Here the task is to tune the share of Si replaced by Sn until the lattice parameter a of GeSiC2 (P-4m2) is 3.325 Å, within 0.010 Å. The runs are done with HSE06 in the unnamed code. The available runs cover 0, 25, 50, 75 and 100 %, and no other settings.

The calculation at 25 % comes out at 3.211 Å. This value is below the target. With only one point, the direction is not yet clear, so we try 75 % next and get 3.327 Å. That meets the target of 3.325 Å within the tolerance, and the search ends. For exactly 3.325 Å, interpolating between the runs gives a setting of about 74.1 %.